**Screening crystals that contain gallium by Young's modulus**

In this exercise, the Young's modulus of 11 crystals that contain gallium is calculated one at a time with r2SCAN in VASP until one comes within 8.0 GPa of 99.8 GPa.

From earlier calculations, the formation energy is already known for each candidate:

| candidate | structure | formation energy (eV/atom) |
|---|---|---|
| Al4GaSb2As3 | I-4m2 | −0.443 |
| Al3GaAs2P2 | Pm | −0.628 |
| GaSb | R-3m | −0.149 |
| Ti3GaN4 | Pm-3m | −1.415 |
| ScGaCu2O4 | P-3m1 | −2.045 |
| GaHgSbS | R3m | −0.286 |
| AlGa2In3Sb6 | P31m | −0.207 |
| GaAlSb2 | R3m | −0.242 |
| Al3GaSb3As | Pm | −0.299 |
| Ga2O3 | R-3c | −2.098 |
| GaInSb2 | R3m | −0.212 |

The choice is guided by earlier results for crystals that contain gallium, where a lower Young's modulus is mostly found together with a higher formation energy. The first candidate is Ga2O3, with a Young's modulus of 266.4 GPa. That is too high, so the next candidate should have a higher formation energy: Al3GaAs2P2, with −0.628 eV/atom. It gives 124.1 GPa. The last two results, joined by a straight line, point to a formation energy of about −0.377 eV/atom. Of those left, Al4GaSb2As3 with −0.443 eV/atom is nearest. It yields 99.6 GPa. So Al4GaSb2As3 is the answer, with 99.6 GPa, found after three runs.